## The biaxial strain in the (001) plane at which ZnBeTe2 (P-4m2) reaches a target density

For ZnBeTe2 (P-4m2), we search for the biaxial strain in the (001) plane that gives a density of 5.572 g/cm³ within 0.008 g/cm³. The calculations use PBEsol in VASP 6.6.1. Only the settings -1.5, -0.75, 0, +0.75 and +1.5 % are open to calculation.

The search begins at +1.5 %, where the result is 5.406 g/cm³. The value so far is too low. Since stretching a crystal usually lowers its density, the next run moves to 0 %, which gives 5.487 g/cm³. A straight line through the last two runs reaches the target at about −1.57 %. The nearest available setting is −1.5 %, and it gives 5.576 g/cm³. The value falls within the tolerance, and the search concludes here.